This section seeks, among 12 crystals that contain calcium, a crystal whose refractive index equals 2.16 to within 0.03, with each candidate calculated in turn using PBEsol as implemented in VASP.

The table below gives the minimum direct gap of the candidates, taken from earlier calculations.

| candidate | structure | minimum direct gap (eV) |
|---|---|---|
| CaAlAsO | P6_3mc | 2.305 |
| CaIn2Te4 | I-4 | 1.323 |
| CaZrF6 | Fm-3m | 6.976 |
| CaSc2TiO6 | Imm2 | 2.875 |
| Ca2SiGeO6 | Fm-3m | 2.096 |
| Ca3ZnO4 | Cmmm | 2.960 |
| Ca2ZrTiO6 | I4/m | 2.883 |
| SrCaNF | R3m | 1.850 |
| Ca3P2 | P-3m1 | 1.654 |
| SrCaTi2O6 | P4mm | 2.403 |
| Ca3WO6 | R-3 | 3.365 |
| CaI2 | Pnnm | 3.334 |

The choice of candidates is guided by earlier results for crystals that contain calcium, in which the refractive index is mostly lower where the minimum direct gap is larger.

Starting with CaI2, the calculation gives a refractive index of 2.00. The result is too low, so a candidate with a smaller minimum direct gap is needed, and CaSc2TiO6, at 2.875 eV, gives 2.17. The search therefore ends with this crystal, which matches the target of 2.16 after two runs.